Using GPAW with PBEsol, runs at several values of the share of In replaced by Ga are made until the lattice parameter c of In2AsP (P-4m2) is within 0.020 Å of 5.713 Å. Runs are available only at the following settings: 0, 25, 50, 75 and 100 %.

The first run, at 0 %, gives 5.976 Å. A first run at the edge of the range gave too high a value. There is nothing further out to try, so the search moves inward to 25 %, which yields 5.872 Å. The direction was right, but the step was too small. At 75 %, further along, the result is 5.677 Å. The target sits between what 25 % and 75 % give, so the run at 50 % comes next and yields 5.753 Å. The search ends without a match. Settings 50 % and 75 % are neighbours, and the target of 5.713 Å falls between their results, yet both miss the tolerance. The nearer one is 75 %, which gives 5.677 Å. Drawing a straight line between the two results puts 5.713 Å at roughly 63 %.